The task: find among 10 crystals of space group P4/mmm that contain gold one whose elastic constant C13 is 161.66 GPa, within 6.00 GPa. I worked through the candidates one at a time with PBE in VASP. Here is the volume per atom of each candidate, as found in earlier calculations.

| candidate | volume per atom (Å³) |
|---|---|
| KNaAu2 | 26.881 |
| CuAu | 15.002 |
| AgAuO | 16.503 |
| CsKAu2 | 36.634 |
| LaAu3 | 22.940 |
| In3Au | 24.670 |
| CsRbAu2 | 39.327 |
| AuPt | 16.709 |
| NiAu | 14.364 |
| CsNaAu2 | 30.870 |

Earlier results offer a useful hint for crystals of space group P4/mmm that contain gold. Those with a larger volume per atom mostly have a lower elastic constant C13, so I chose with that in mind.

I began with CsNaAu2 and got 9.00 GPa. Since the value is too low, I chose CuAu, with a volume per atom of 15.002 Å³, which is smaller. The result is 127.28 GPa. Falling short of the target, I turned to a crystal with a smaller volume per atom, NiAu at 14.364 Å³. It gives 158.74 GPa. This is the crystal I was looking for, and the search ends after three runs.